## Data on crystals of two elements: selection by minimum direct gap

Among 15 crystals of two elements, a crystal with a minimum direct gap of 3.7 eV, within 0.2 eV, is sought. Calculations with B3LYP in VASP 6.6.1 are carried out for one candidate after another. Relaxation of the crystal structures had been carried out with PBEsol in advance.

For all candidates, the mean atomic mass is known beforehand. The values are listed below.

```json
[
  {"candidate": "HfO2", "structure": "fluorite", "mean atomic mass (u)": 70},
  {"candidate": "Bi2O3", "structure": "Pccn", "mean atomic mass (u)": 93},
  {"candidate": "OsSi", "structure": "P2_13", "mean atomic mass (u)": 109},
  {"candidate": "GaSb", "structure": "zinc blende", "mean atomic mass (u)": 96},
  {"candidate": "SnO2", "structure": "rutile", "mean atomic mass (u)": 50},
  {"candidate": "NaF", "structure": "rock salt", "mean atomic mass (u)": 21},
  {"candidate": "MgO", "structure": "rock salt", "mean atomic mass (u)": 20},
  {"candidate": "Si3Sn", "structure": "Fmm2", "mean atomic mass (u)": 51},
  {"candidate": "GeO2", "structure": "P4_2/mnm", "mean atomic mass (u)": 35},
  {"candidate": "Sc2O3", "structure": "R-3c", "mean atomic mass (u)": 28},
  {"candidate": "PbF2", "structure": "P2_12_12_1", "mean atomic mass (u)": 82},
  {"candidate": "MgSe", "structure": "wurtzite", "mean atomic mass (u)": 52},
  {"candidate": "NiF2", "structure": "rutile", "mean atomic mass (u)": 32},
  {"candidate": "AlAs", "structure": "Pa-3", "mean atomic mass (u)": 51},
  {"candidate": "Ge3N4", "structure": "P6_3/m", "mean atomic mass (u)": 39}
]
```

For crystals of two elements, earlier results indicate that the minimum direct gap mostly falls as the mean atomic mass rises. Candidates were therefore chosen on this basis.

For the first candidate, Sc2O3, a value of 6.4 eV is found. The last value lies above the target. Moving to a higher mean atomic mass, HfO2 (70 u) is calculated, and 5.8 eV is obtained. A crystal with a higher mean atomic mass is required, as the last value is too high. Bi2O3, whose mean atomic mass is 93 u, yields 3.8 eV. The target of 3.7 eV is matched within the tolerance by this crystal, and the search was closed after three runs.